Screening crystals of four elements for a specified band gap

Among 12 crystals of four elements, a band gap of 3.256 eV, within 0.100 eV, is sought. Each candidate is calculated in turn with PBEsol in GPAW 26.7.0.

The mean atomic mass of each candidate is already known:

| candidate | structure | mean atomic mass (u) |
|---|---|---|
| TiCdSeO2 | P4/mmm | 54 |
| AlGa3As2N2 | P3m1 | 52 |
| Al8Sb3AsP4 | R3m | 49 |
| LuYAuOs | F-43m | 163 |
| ZrHf2Pb3O9 | Cm | 81 |
| ScInSi2O7 | C2 | 30 |
| K2NaGaCl6 | Fm-3m | 38 |
| Al2CuAgSe4 | I-4 | 68 |
| SnPb2Se2S | Immm | 121 |
| Sc2CdAuGe2 | Pmm2 | 91 |
| KLiNb2O6 | R3 | 33 |
| LuYAl2O6 | I-42m | 41 |

Within crystals of four elements, earlier results show mean atomic mass and band gap mostly moving in opposite directions, a higher mean atomic mass with a smaller band gap. This guides the search.

1. For SnPb2Se2S, the first candidate, the band gap is 0.000 eV.
2. The result lies below the target, so LuYAl2O6 is tried next, as its mean atomic mass is lower (41 u). It gives 3.750 eV.
3. Drawing a straight line through the two most recent results points to a mean atomic mass of roughly 52 u. Among the candidates left, AlGa3As2N2 lies closest, at 52 u, and its calculation returned 0.000 eV.
4. The value falls short of the target, so the next candidate has a lower mean atomic mass. Al8Sb3AsP4, at 49 u, gives 0.503 eV.

The four runs ended without a result for 3.256 eV. No untried candidate has a mean atomic mass between 41 u and 49 u, the range in which the results and the search rule place the wanted crystal. The closest was LuYAl2O6, with 3.750 eV.